A mean nearest-neighbour distance of 2.392 Å is wanted, within 0.040 Å. The candidates are 12 crystals of space group P4/mmm. Each is calculated in turn, with PBE in Quantum ESPRESSO. The table below gives the known mean atomic mass of every candidate.

| candidate | mean atomic mass (u) |
|---|---|
| Sr2TaSnO6 | 57 |
| LaYN2 | 64 |
| Li2ClF | 17 |
| BaIn4Sn3 | 119 |
| SrNb2PbO6 | 58 |
| La2Y2Bi3Sb | 151 |
| CaHfAl2O6 | 37 |
| ZrPbSeO2 | 82 |
| ScVPb2O6 | 61 |
| K6IBrO2 | 47 |
| TaNbN2 | 75 |
| SrCdO2 | 58 |

Earlier results for crystals of space group P4/mmm show that those with a higher mean atomic mass mostly have a larger mean nearest-neighbour distance. This is used to guide the choice.

The search begins with TaNbN2. It gives 2.207 Å. Too low a value is found. Next comes ZrPbSeO2, whose mean atomic mass is higher, at 82 u. The result is 2.397 Å. This crystal meets the requirement. The search is finished after two runs.